Out of 12 crystals that contain chlorine, we want the one with a band gap of 5.74 eV, within 0.20 eV. Calculations use r2SCAN in the unnamed plane-wave code and treat one candidate at a time.

The table below lists the formation energy for each candidate, taken from earlier calculations.

| candidate | structure | formation energy (eV/atom) |
|---|---|---|
| K2PtCl4 | P4/mmm | −1.585 |
| In2Tl2IBr2Cl | P4mm | −0.892 |
| Na4MgTe2Cl2 | I4/mmm | −1.395 |
| CsKSn4Cl10 | I422 | −1.460 |
| Na2ClF | P4/mmm | −2.376 |
| K6MnCl8 | Fm-3m | −2.120 |
| Pb5Br8Cl2 | P4/n | −1.230 |
| Cs3Sr2PbCl9 | P-3m1 | −2.336 |
| Cs2AuSbCl6 | P4/mmm | −1.350 |
| CaCl2 | Pnma | −2.691 |
| Na2Cl3 | R-3c | −1.426 |
| Cs2GePbCl6 | Fm-3m | −1.639 |

Earlier results for crystals that contain chlorine show that those with a higher formation energy mostly have a smaller band gap. We use this to decide which candidate to try next. For Na2Cl3, the first crystal we calculate, the band gap is 0.00 eV. With the value too low, the next choice is CaCl2, which has a lower formation energy of −2.691 eV/atom and gives 5.68 eV. This crystal matches the target of 5.74 eV, and the search ends after two runs.